### Which biaxial strain in the (0001) plane gives GeBi4Te7 (P-3m1) the band gap we want?

Using LDA in GPAW with local orbitals, I look for the biaxial strain in the (0001) plane at which the band gap of GeBi4Te7 (P-3m1) equals 0.46 eV, within 0.01 eV. For the structures themselves I relied on a prior relaxation with rev-vdW-DF2. Keep in mind that the calculations cover just -1, -0.5, 0, +0.5 and +1 %. Values in between were not computed.

At 0 %, the first result is 0.40 eV.

This is too low, and one run does not tell me which way to go. So I make a second run at -0.5 %, which gives 0.43 eV.

A straight line through the last two runs reaches the target at about -1.00 %. The nearest setting available is -1 %, and it gives 0.46 eV.

Close enough: the search finishes here, after three runs in total.